Finding the biaxial strain in the (10-10) plane that gives GaAs (wurtzite) a chosen minimum optical phonon frequency

For GaAs (wurtzite), we look for the biaxial strain in the (10-10) plane at which the minimum optical phonon frequency comes to 54.6 cm⁻¹, within 0.4 cm⁻¹. Each run is a calculation with PBEsol in GPAW. Calculations are available only at the following settings: -2, -1, 0, +1 and +2 %.

A first run at -2 % yields 46.8 cm⁻¹. Since the first run already sat at one end of the range of settings and its value was too low, the remaining candidates all lie on one side of it. Of these, 0 % comes next, and it gives 53.1 cm⁻¹.

The change was in the right direction but not large enough. So we move further, to +1 %, which gives 54.5 cm⁻¹. With this, the target of 54.6 cm⁻¹ is met within the tolerance, and the search is complete.